### Crystals that contain indium: search for a given minimum direct gap

To find which of 13 crystals that contain indium reaches a minimum direct gap of 1.149 eV within 0.100 eV, we ran r2SCAN+rVV10 calculations in the unnamed plane-wave code, one candidate at a time.

Each candidate's mean atomic mass was available before the search:

| candidate | structure | mean atomic mass (u) |
|---|---|---|
| GaInSbAs | R3m | 95.31 |
| GaInAs2 | P3m1 | 83.60 |
| YIn3O6 | R3 | 52.94 |
| TaInO4 | P2/c | 59.96 |
| GaInCu2O4 | P-3m1 | 46.95 |
| Zn2AlInO5 | P6_3/mmc | 39.17 |
| ScZnInO4 | R3m | 41.31 |
| ScAlIn2O6 | P-6m2 | 39.76 |
| GaInO3 | R-3 | 46.51 |
| AlGaIn3P5 | Cm | 59.60 |
| GaInSeS | P-6m2 | 73.89 |
| YScInN3 | I4mm | 48.45 |
| InTe | P6_3/mmc | 121.21 |

Among crystals that contain indium, a higher mean atomic mass had mostly gone with a smaller minimum direct gap in earlier results, and we chose candidates accordingly.

We started with AlGaIn3P5, which gave 1.627 eV. The value was above the target. We moved to a higher mean atomic mass and took GaInSeS (73.89 u), which gave 1.155 eV. It was within the tolerance, so this crystal was the one sought and the search stopped.